**Determination of the biaxial strain in the (001) plane at which ZrCuHg2 (F-43m) attains a target volume per atom**

For ZrCuHg2 (F-43m), the biaxial strain in the (001) plane giving a volume per atom of 19.044 Å³, with a tolerance of 0.010 Å³, was searched for. The calculations were carried out at the r2SCAN level using GPAW. Only the settings 0, +1, +2 and +3 % can be used for the runs.

A first calculation was made at 0 %, yielding 18.773 Å³. So far the result is too low. It is known that stretching a crystal usually gives it more volume. Accordingly, +1 % is chosen as the next setting, and 18.818 Å³ is obtained. The previous change proved too small. Proceeding in the same direction, a run at +2 % was carried out and yielded 18.914 Å³. Drawing a straight line through the last two points yields about +3.4 % for the target. The next run was therefore performed at +3 %, giving 19.038 Å³. This lies within the tolerance, and the search is ended.